Search over biaxial strain in the (11-20) plane for a target density of AlGaIn2O6 (P-6m2)

For AlGaIn2O6 (P-6m2), the biaxial strain in the (11-20) plane is sought at which the density equals 6.264 g/cm³ to within 0.010 g/cm³. The runs were made in VASP 6.6.1 with PBEsol. Calculations can be carried out only at the following settings: -2, -1, 0, +1 and +2 %.

A first run was made at +2 %, giving 6.101 g/cm³. The result so far is too low. Given that stretching a crystal usually lowers its density, the appropriate next setting is 0 %, and the value obtained with it is 6.230 g/cm³. The direction of the last step was correct, but it did not go far enough. At -1 %, further on, 6.291 g/cm³ was obtained. The search is concluded without a suitable setting being found. The target, 6.264 g/cm³, falls between the results for -1 % and 0 %, but both lie outside the tolerance. The best result is 6.291 g/cm³, obtained with -1 %, and the target would be reached at about -0.6 % by linear interpolation.